Pressure required for a target lattice parameter a of In2SbP (R3m)

At which pressure does the lattice parameter a of In2SbP (R3m) reach 4.40 Å, within 0.01 Å? Calculations with PET-OMat-S in UPET answer this. The accessible settings are limited to 0, 1, 2, 3 and 4 GPa.

At 1 GPa, the first result is 4.42 Å. So far the value is too high, and pressure usually shortens the lattice parameters. This points to 3 GPa, which gives 4.36 Å. A straight line through the last two runs reaches the target at about 1.7 GPa. The nearest available setting, 2 GPa, gives 4.39 Å. This meets the target within the tolerance, and no further runs are needed.

The runs above are tabulated in the order made.

```
pressure (GPa)  a (Å)
1                4.42
3                4.36
2                4.39
```